We calculate the band gap of 8 crystals of space group I-4 with r2SCAN in VASP 6.6.1, one candidate at a time, until one comes within 0.20 eV of 1.70 eV. For reference, the candidates and their mean nearest-neighbour distances from earlier calculations are:

| candidate | mean nearest-neighbour distance (Å) |
|---|---|
| Si5GeN8 | 1.745 |
| InB4Sb4P | 2.202 |
| YHf2TaO8 | 1.997 |
| ScInAg2S4 | 2.485 |
| NaLaZrHfO6 | 2.163 |
| Zn2SiSnBi4 | 2.739 |
| Ti2SiGeO8 | 1.761 |
| ZrGe5Pb4 | 2.708 |

Previous results for crystals of space group I-4 show band gap mostly decreasing as mean nearest-neighbour distance increases, so the candidates are chosen with that in mind.

For Zn2SiSnBi4, the first candidate, we get 0.00 eV. That is too low, so we move to a crystal with a smaller mean nearest-neighbour distance: ScInAg2S4, at 2.485 Å. It gives 1.92 eV. That is too high, so we move to a crystal with a larger mean nearest-neighbour distance: ZrGe5Pb4, at 2.708 Å. It gives 0.36 eV. Summary of the search: the results so far, together with the rule that steered it, place the wanted mean nearest-neighbour distance between 2.485 Å and 2.708 Å. None of the candidates left untried falls within those bounds, so the search ends with no match. The closest value came from ScInAg2S4, at 1.92 eV.